Looking through crystals that contain germanium for a set value of band gap

Which of these 15 crystals that contain germanium comes to a band gap of 1.90 eV within 0.10 eV? Candidates are taken one at a time, with PBEsol+D3(BJ) calculations in VASP. The geometries used here come from an earlier relaxation with PBEsol.

Known values of mean atomic mass for all candidates:

```
candidate           mean atomic mass (u)
GeS2 (I-42d)                        45.6
SiGe2Pb (R3m)                       95.1
Si5GeN8 (R-3m)                      23.2
Si3Ge3N8 (C2)                       29.6
Si2GeN4 (P2_1/m)                    26.4
MgGa2GeN4 (I-4)                     36.6
CsKGe2Cl6 (P4/mmm)                  53.0
GeSn (P3m1)                         95.7
Ge3N4 (P6_3/m)                      39.1
MgGeN2 (Pna2_1)                     31.2
Si3Ge3N8 (Pm)                       29.6
SiGeO4 (P321)                       27.5
BaGe3 (P6_3/mmc)                    88.8
SiGe3Sn2 (Cm)                       80.6
Ge2Sn (P-3m1)                       88.0
```

The choice is steered by earlier results for crystals that contain germanium, in which mean atomic mass and band gap mostly move in opposite directions, a higher mean atomic mass going with a smaller band gap. The first candidate is Ge2Sn, and its band gap comes out as 0.00 eV. Too low. Moving to a lower mean atomic mass, we try CsKGe2Cl6 (53.0 u), which gives 0.49 eV. Below target, hence a candidate with a lower mean atomic mass: Si2GeN4, with 26.4 u, giving 3.64 eV. A straight line through the last two results puts the target at a mean atomic mass of about 41.1 u. Of those left, Ge3N4 (39.1 u) is nearest, and it gives 1.95 eV. Ge3N4 gives 1.95 eV, close enough to 1.90 eV. Search closed after four runs.